## Searching among point defects in crystals that contain selenium for a crystal with a chosen change in volume per atom

This search looks among 13 point defects in crystals that contain selenium for a change in volume per atom of 1.64 % within 0.10 %. Each candidate is calculated in turn with rVV10 in the unnamed code. From earlier calculations, distance to the site's neighbours is already known for each candidate:

```
candidate   crystal structure                      defect  mean distance to neighbours (Å)
Hf5Te3Se7                P3m1  Sn-doped, cell of 45 atoms                           2.9585
TaNbPdSe6                  Cm   P-doped, cell of 45 atoms                           2.5440
Hf3TaTeSe7               P3m1  Nb-doped, cell of 48 atoms                           2.6910
W2Mo2TeSe7                 Cm  As-doped, cell of 48 atoms                           2.5916
V2Mo2Te7Se               P3m1                      25% Fe                           2.6321
InSe                 P6_3/mmc  Hg-doped, cell of 32 atoms                           2.7611
HfSe2               CdI2 type   I-doped, cell of 27 atoms                           3.0029
Hf2Te3Se                 P3m1  Sb-doped, cell of 24 atoms                           2.8752
WMoSe4                  P-6m2  Nb-doped, cell of 24 atoms                           2.6048
Ge2SeS                     Pm                    12.5% As                           2.5828
NbSe2                P6_3/mmc  Sb-doped, cell of 24 atoms                           2.8136
HfSnSe2S2                P3m1  As-doped, cell of 24 atoms                           2.7675
SnSe2               CdI2 type                    11.1% Hf                           2.7330
```

In earlier results for point defects in crystals that contain selenium, distance to the site's neighbours and change in volume per atom mostly rise together: a larger distance to the site's neighbours goes with a larger change in volume per atom. This guides the choice.

1. Starting with SnSe2 with 11.1% Hf, the calculation gives −0.01 %.
2. Since the result is too low, Sn-doped Hf5Te3Se7 is chosen next for its larger distance to the site's neighbours of 2.9585 Å, and it gives 1.20 %.
3. Too low. Next is I-doped HfSe2, whose distance to the site's neighbours of 3.0029 Å is larger, with a result of 1.62 %.

That matches 1.64 % closely enough, so the search stops after three runs.